**A wanted band gap among crystals of three elements**

Goal: a band gap of 0.91 eV, with a tolerance of 0.20 eV. Candidates: 15 crystals of three elements. Method: HSE06 in the unnamed code, one crystal per run. Geometries were taken from r2SCAN relaxations done before these calculations. Known in advance, the mean atomic mass of each candidate is listed below:

```
candidate  structure  mean atomic mass (u)
Zr2CuSb3       P-4m2                 101.9
YBiO4           C2/c                  60.3
Lu2GeTe        I-42d                 137.5
TaCuRu2      Heusler                 111.7
Ti3GaC2     P6_3/mmc                  39.6
Ni5SiAs       P4/mmm                  56.6
Li5NCl2         R-3m                  15.0
ZrGeO4        I4_1/a                  38.0
Sc2GaN3       Cmc2_1                  33.6
TaW2Si6         Fmmm                  79.7
Hf2CN4         P-3m1                  60.7
Sc3AuRu2      P4/mmm                  89.0
Hf3SnO8           P2                  65.2
La2AlSi         Amm2                  83.2
Ca5ZnO6         Amm2                  30.1
```

Earlier results for crystals of three elements show that a higher mean atomic mass mostly goes with a smaller band gap. This guides the choice. Starting with Ca5ZnO6 gives 3.47 eV. To bring the value down, the next candidate has a higher mean atomic mass: Hf3SnO8 (65.2 u). It returns 5.51 eV. Against the tendency, Hf3SnO8 landed further from the target. Clearly mean atomic mass alone does not decide. To bring the value down, the next candidate has a higher mean atomic mass: Lu2GeTe (137.5 u). It returns 0.92 eV. Done in three runs: this crystal is the one that was looked for.